Finding a wanted density of states near the Fermi level among crystals of space group P4mm

The aim is to find, among 13 crystals of space group P4mm, a crystal whose density of states near the Fermi level is 0.582 states/eV per atom within 0.040 states/eV per atom. We use r2SCAN in GPAW and calculate one candidate at a time. Structure relaxation had been done separately, with PBE.

Below, each candidate is shown with its mean atomic mass, which is known beforehand.

| candidate | mean atomic mass (u) |
|---|---|
| Al2Ni2PtRu | 78 |
| Hf2TiMoN4 | 70 |
| Ce2AlCo2As | 83 |
| InCuO2 | 53 |
| ZrHf2MoN4 | 75 |
| BaV2C2 | 53 |
| NaSr2CBr | 58 |
| Al2NiCu | 44 |
| Al2Ni2CuPt | 72 |
| NaYInAg | 84 |
| LaCeTa2Te2 | 149 |
| TiNbCoRu | 75 |
| TiTaCoRu | 97 |

For crystals of space group P4mm, earlier results suggest that the mean atomic mass and the density of states near the Fermi level tend to rise together. That helps in choosing which candidate to try.

The search begins with TiNbCoRu. Its calculated density of states near the Fermi level is 0.497 states/eV per atom.

Since the value is too low, we move to NaYInAg, which has a higher mean atomic mass (84 u). The result is 0.575 states/eV per atom.

This crystal meets the target of 0.582 states/eV per atom, so the search stops after two runs.